Matching a prescribed band gap within a set of crystals that contain aluminium

I want to find, among 13 crystals that contain aluminium, one with a band gap of 1.337 eV, within 0.100 eV. I compute the candidates one after another with PBE+rVV10L in VASP. The geometries had been relaxed with PBE before I ran these calculations. Known beforehand is the mean atomic mass of each candidate, as listed here:

| candidate | structure | mean atomic mass (u) |
|---|---|---|
| AlGaIn2As4 | Pm | 78.25 |
| AlIn4SbAs6 | C222 | 88.13 |
| Ti2AlCuO6 | R3 | 28.23 |
| AlBiO3 | R32 | 56.79 |
| AlP | wurtzite | 28.98 |
| Al9CdFeMo | P-6m2 | 42.25 |
| AlGaCu2Te4 | I-4 | 91.77 |
| Sc2Al3InN6 | Amm2 | 30.81 |
| La2AlBiO6 | P4/mmm | 60.98 |
| MgAlInO4 | R3m | 32.87 |
| ScAlO3 | R32 | 23.99 |
| AlGaIn5N7 | R3m | 54.92 |
| Al4Ir3 | C2/m | 97.80 |

Earlier results for crystals that contain aluminium show that those with a higher mean atomic mass mostly have a smaller band gap. I use this to guide the choice of the next candidate.

I start with ScAlO3. Its band gap comes out as 4.355 eV.

Since the result exceeds the target, I choose AlGaCu2Te4, with a higher mean atomic mass of 91.77 u. It yields 0.515 eV.

I estimate with a straight line through the last two results that the target lies at a mean atomic mass of about 77.26 u. The nearest remaining candidate, AlGaIn2As4 (78.25 u), gives 0.000 eV.

With AlGaIn2As4, the value moved away from the target. This shows that the mean atomic mass is not the only thing that counts. I continue. With the result below the target, I go to a lower mean atomic mass and calculate AlBiO3 (56.79 u). It gives 1.273 eV.

This is the crystal sought. The search is complete.